The question is which of 10 crystals that contain oxygen has a minimum direct gap of 3.51 eV, to within 0.09 eV. We answer it with optB88-vdW calculations in VASP, one candidate at a time.

For each candidate, the formation energy is known from earlier calculations and appears in the table below.

| candidate | structure | formation energy (eV/atom) |
|---|---|---|
| YAlO3 | cubic perovskite | -3.596 |
| KLiNb2O6 | R3 | -2.710 |
| SrTiO3 | R3c | -3.508 |
| NaBiO2 | P4mm | -1.434 |
| NaLiNb2O6 | R3 | -2.725 |
| CaTiO3 | R3c | -3.504 |
| GaPb2SbO6 | P4/mmm | -1.591 |
| Ba2LuSbO6 | Fm-3m | -3.012 |
| MgTiO3 | R3c | -3.285 |
| Ba3Sn2O7 | I4/mmm | -2.609 |

In earlier results for crystals that contain oxygen, the minimum direct gap is mostly smaller where the formation energy is higher. This guides which candidate we examine next.

For SrTiO3, the first candidate, we obtain a minimum direct gap of 2.05 eV. The value falls short of the target, and we choose YAlO3, whose formation energy is lower at -3.596 eV/atom. It gives 3.52 eV. This crystal therefore matches the target of 3.51 eV, and the search stops after two runs.